The task is to set the biaxial strain in the (0001) plane so that the minimum direct gap of W4SeS7 (P3m1) is 1.38 eV, give or take 0.02 eV. We use GFN1-xTB calculations in tblite 0.8.0. The runs are limited to 0, +0.8, +1.6 and +2.4 %.

We begin with a run at 0 %. It gives 1.49 eV. The search started at one end of the range, and the result was too high. That leaves only the settings on one side. I chose +0.8 % for the next run. The result was 1.37 eV. This result is within the tolerance. The search took two runs in total. By interpolation between the runs, the exact target of 1.38 eV lies at about +0.733 %.